**Lattice parameter a of Mg (hcp) as a function of share of Mg replaced by Al**

Here the lattice parameter a of Mg (hcp) should come out at 3.17 Å, within 0.02 Å. The unknown is the share of Mg replaced by Al. We search for it with PBEsol runs in VASP. The available settings are 0, 25, 50, 75 and 100 %. No others can be run.

To begin, we take 25 %. This yields 3.09 Å. This falls short of the target. One result alone does not show the direction, so the next run is at 0 %. It returns 3.18 Å. The target is met, so the search finishes.